# Adjusting the biaxial strain in its plane until Mo2SeS3 (single layer) has the wanted mean nearest-neighbour distance

The question is at which biaxial strain in its plane the mean nearest-neighbour distance of Mo2SeS3 (single layer) reaches 2.4116 Å, within 0.0020 Å. I answer it with Stillinger-Weber calculations in LAMMPS. Keep in mind that the setup allows -1.6, -0.8, 0, +0.8 and +1.6 % and nothing else.

At 0 %, the first run comes out at 2.4034 Å.

The value so far is too low. Since stretching a crystal usually moves its atoms apart, I move to +0.8 %, which gives 2.4127 Å. This meets the target 2.4116 Å within the tolerance, so no further runs are needed.